Calculations with PBE in GPAW 26.7.0 are made, candidate by candidate, to find which of 12 crystals of space group I-4m2 reaches a Debye temperature of 151.1 K within 10.0 K.

Values of mean atomic mass, already known, are tabulated for the candidates below.

| candidate | mean atomic mass (u) |
|---|---|
| Al3AsP2 | 36.3 |
| Si2Ge3Sn | 65.5 |
| AlIn2As3 | 80.2 |
| AlIn2Sb3 | 103.7 |
| MnSe | 67.0 |
| Al2InAs2N | 55.4 |
| Zn3Te2S | 80.6 |
| MgZn2Se2S | 57.5 |
| AlIn2N3 | 49.8 |
| AlIn2P3 | 58.3 |
| K5SrCaP3 | 41.6 |
| Ga2InBi3 | 146.9 |

Earlier results for crystals of space group I-4m2 show that those with a higher mean atomic mass mostly have a lower Debye temperature. For crystals of space group I-4m2, this is used to guide the choice.

The Debye temperature of MnSe, taken first, comes out as 196.6 K. A higher mean atomic mass is sought because the last value is too high. The candidate Zn3Te2S (80.6 u) is taken and gives 246.9 K. The result for Zn3Te2S moved away from the target, against the rule of thumb, so the mean atomic mass is not all that counts. The search is continued. As the last value lies above the target, AlIn2Sb3, with a higher mean atomic mass of 103.7 u, follows. It yields 212.6 K. The last two results, joined by a straight line, point to a mean atomic mass of about 145.1 u. The candidate Ga2InBi3, with 146.9 u, lies closest and gives 156.1 K. The crystal sought is thereby found, and no further candidates are examined.